**Biaxial strain in the (0001) plane as a control on the Fermi velocity of Ag2AuSn (P3m1)**

Which biaxial strain in the (0001) plane gives Ag2AuSn (P3m1) a Fermi velocity of 10.761 ×10⁵ m/s, within 0.050 ×10⁵ m/s, is the question here, and calculations with r2SCAN+D3(BJ) in VASP settle it. We take the geometries from an earlier relaxation with PBEsol. Only the settings 0, +0.5, +1 and +1.5 % enter the calculations, so the answer must come from among them.

Starting at 0 %, we find 11.444 ×10⁵ m/s. With the first run at the edge of the range and its value too high, every remaining candidate lies on one side. The search turns to +0.5 % and obtains 11.142 ×10⁵ m/s. Drawing a straight line through the two latest results puts the target near +1.13 %. At +1 %, the closest setting on offer, the result is 10.882 ×10⁵ m/s. We continue in the same direction to +1.5 %, since the last step did not go far enough. It gives 10.653 ×10⁵ m/s. Between the adjacent settings +1 % and +1.5 %, the result passes through 10.761 ×10⁵ m/s, but neither setting comes within the tolerance. Of the two, +1.5 % lies closer, giving 10.653 ×10⁵ m/s. Interpolating linearly, the target corresponds to roughly +1.26 %.